I wanted to find the strain along [0001] under uniaxial stress at which the volume per atom of ZrNbO4 (R-3m) reaches 10.601 Å³, within 0.005 Å³, using PET-MAD-S 1.6 calculations in UPET. In this setup, runs are possible only at -1, 0, +1 and +2 %.

The first run, at 0 %, gave 10.612 Å³.

The last value was too high. Because stretching a crystal usually gives it more volume, I chose -1 % for the next run, and it gave 10.585 Å³. This search stops without a setting that meets the tolerance. The target of 10.601 Å³ falls between the results of the adjacent settings -1 % and 0 %, and neither is close enough. The best available is 0 %, which gave 10.612 Å³. A linear estimate between them places the target at about -0.4 %.